## Searching crystals that contain hydrogen for a wanted minimum direct gap

I am looking for a crystal among 15 crystals that contain hydrogen whose minimum direct gap is 1.575 eV, within 0.100 eV. Each candidate is calculated in turn with LDA in VASP.

For each candidate, the table below lists the formation energy from earlier calculations.

\begin{tabular}{lr}
\hline
candidate & formation energy (eV/atom) \\
\hline
SrAlGeH (P3m1) & -0.62 \\
Na2TeH2O (Pm) & -0.90 \\
BaAlGeH (P3m1) & -0.64 \\
CaMgFeH6 (F-43m) & -0.62 \\
Ca2HN (R-3m) & -1.07 \\
Ba2HN (R-3m) & -0.75 \\
KNaH4N2 (Pm) & -0.52 \\
InHO2 (Pmn2\_1) & -1.76 \\
LiHO (P4/nmm) & -1.80 \\
BaCaH4 (P-6m2) & -0.57 \\
InHO2 (Pnnm) & -1.76 \\
TaNbH2O6 (R32) & -2.38 \\
NaAlH2CO5 (Imma) & -2.17 \\
TaNbH2O6 (R-3) & -2.38 \\
CsKHI (P4mm) & -0.97 \\
\hline
\end{tabular}

The choice is guided by earlier results for crystals that contain hydrogen. In these, crystals with a higher formation energy mostly have a smaller minimum direct gap. The calculation for Ca2HN, the first candidate, gives 1.947 eV. Too high, so I pick Ba2HN, whose formation energy is higher at −0.75 eV/atom. Its result is 1.161 eV. The last two results, on a straight line, call for a formation energy near −0.92 eV/atom. Na2TeH2O comes closest with −0.90 eV/atom and gives 1.610 eV. So this is the crystal that fits the target of 1.575 eV. The search ends after three runs.